This search covers 10 crystals of space group P4/nmm. The target Fermi velocity is 2.898 ×10⁵ m/s, within 0.200 ×10⁵ m/s. Candidates are calculated one after the other with PBE in VASP.

Known values of mean nearest-neighbour distance from earlier calculations are given in the table for each candidate.

| candidate | mean nearest-neighbour distance (Å) |
|---|---|
| NiPt | 2.54 |
| TiS | 2.47 |
| TiNi | 2.51 |
| NiCu | 2.49 |
| FeNi | 2.49 |
| AgMo | 2.71 |
| HfCd | 3.07 |
| RuSi | 2.41 |
| TaMo | 2.77 |
| AlCu | 2.56 |

Guide for the search: in earlier results for crystals of space group P4/nmm, the Fermi velocity is mostly higher where the mean nearest-neighbour distance is larger.

Run 1 is for TiS. It gives 2.533 ×10⁵ m/s. The result is too low. Next is a crystal with a larger mean nearest-neighbour distance: TiNi, with 2.51 Å. It gives 2.171 ×10⁵ m/s. The result for TiNi moved away from the target. This goes against the rule of thumb. So the mean nearest-neighbour distance is not all that counts. The search goes on. We are too low. A crystal with a larger mean nearest-neighbour distance should help. AlCu has 2.56 Å and gives 8.925 ×10⁵ m/s. A straight line through the last two results puts the target at a mean nearest-neighbour distance of about 2.52 Å. Of the candidates left, NiPt comes nearest with 2.54 Å, and it gives 2.795 ×10⁵ m/s. This is the crystal we were looking for. No further candidate is needed.